For In3Co2Au3 (P3m1), the strain along [0001] under uniaxial stress is sought that gives a transverse strain of 0.64 %, with a tolerance of 0.20 %. All runs use rVV10 in VASP. Only the settings -3, -1.5, +1.5 and +3 % are available for the calculations.

An initial run at −3 % returns 1.47 %.

At this stage the result is too high, and a crystal that is stretched in one direction usually shrinks across it. Setting −1.5 % is therefore run next. It gives 0.73 %.

This meets the target of 0.64 % within the tolerance, and the search stops here.